The minimum direct gap as a search criterion across crystals of space group Fm-3m

We look among 10 crystals of space group Fm-3m for one with a minimum direct gap of 2.51 eV, within 0.10 eV. The minimum direct gap is calculated for one candidate at a time, with PBE in VASP 6.6.1.

The formation energy of the candidates, from earlier calculations, is listed below.

```json
[
  {"candidate": "Rb2SiF6", "formation energy (eV/atom)": -3.145},
  {"candidate": "K3PBr6", "formation energy (eV/atom)": -1.173},
  {"candidate": "Cs2SeBr6", "formation energy (eV/atom)": -1.066},
  {"candidate": "Rb2HfCl6", "formation energy (eV/atom)": -2.027},
  {"candidate": "Ba2LaSbO6", "formation energy (eV/atom)": -2.612},
  {"candidate": "K2YAuCl6", "formation energy (eV/atom)": -1.668},
  {"candidate": "BaCaZr2O6", "formation energy (eV/atom)": -3.229},
  {"candidate": "Na2TiCl6", "formation energy (eV/atom)": -1.626},
  {"candidate": "Mg2HfTiO6", "formation energy (eV/atom)": -2.564},
  {"candidate": "LaF3", "formation energy (eV/atom)": -3.985}
]
```

The choice follows a trend from earlier results for crystals of space group Fm-3m: where the formation energy is higher, the minimum direct gap is mostly smaller. The first candidate is Rb2HfCl6. Its minimum direct gap comes out at 4.17 eV. This is too high, so a crystal with a higher formation energy is next: Cs2SeBr6, with -1.066 eV/atom. It gives 2.12 eV. The last two results suggest, by a linear estimate, a formation energy of about -1.249 eV/atom. K3PBr6 is closest among those left, at -1.173 eV/atom. It yields 2.54 eV. The result for K3PBr6 is 2.54 eV, within the tolerance. The search needed three runs.